Here we search 9 films that contain aluminium for an ionisation energy of 5.51 eV, to within 0.02 eV. Each candidate is calculated in turn with PBEsol, using VASP. The table below shows each candidate's band gap, as found in earlier calculations.

```
candidate	crystal structure	film	band gap (eV)
Al2BAs3(010)	Imm2	22.8 Å	0.505
AlAgTe2(11-20)	P3m1	6.6 Å	0.511
AlIn4As3P2(100)	I-4m2	4.2 Å	1.585
AlBPN(11-20)	R3m	6.3 Å	1.306
AlIn4Sb2P3(010)	Cm	6.4 Å	0.459
AlCoO3(0001)	R-3	17.1 Å	0.669
Al3Ga2P4N(010)	Cm	7.4 Å	1.415
AlGa4AsP4(11-20)	R3m	3.9 Å	1.773
Al2GaN3(010)	Imm2	9.4 Å	2.219
```

In earlier results for films that contain aluminium, a higher ionisation energy mostly came with a larger band gap, so the band gap serves as a guide.

The search opens with AlAgTe2(11-20), and the result is 5.17 eV. The result is below the target. Moving to a larger band gap, we try Al3Ga2P4N(010) (1.415 eV), which gives 5.56 eV. A straight line through the last two results puts the target at a band gap of about 1.299 eV. Of the crystals left, AlBPN(11-20) comes nearest, at 1.306 eV, and gives 5.26 eV. The results so far, together with the search rule, narrow the wanted band gap to between 1.306 eV and 1.415 eV. Unfortunately, no candidate left to try falls there, so the search ends here. The closest value we saw was 5.56 eV, for Al3Ga2P4N(010).